The target is a lattice parameter c of 13.6494 Å ± 0.0100 Å for In2Pd3PCl (R3m). The pressure is varied and each setting is evaluated with PBEsol in VASP 6.6.1. Calculations are available only at the following settings: 0, 2.5, 5 and 7.5 GPa.

An initial run at 0 GPa gives 13.8261 Å. It is known that pressure usually shortens the lattice parameters. As the value so far is too high, the search moves to 2.5 GPa, which gives 13.7286 Å. A straight line through the last two runs reaches the target at about 4.5 GPa. The nearest available setting, 5 GPa, gives 13.6447 Å. This lies within the tolerance, and the search ends.

The complete run sequence, in order of execution, is given below.

```
pressure (GPa)    c (Å)
0               13.8261
2.5             13.7286
5               13.6447
```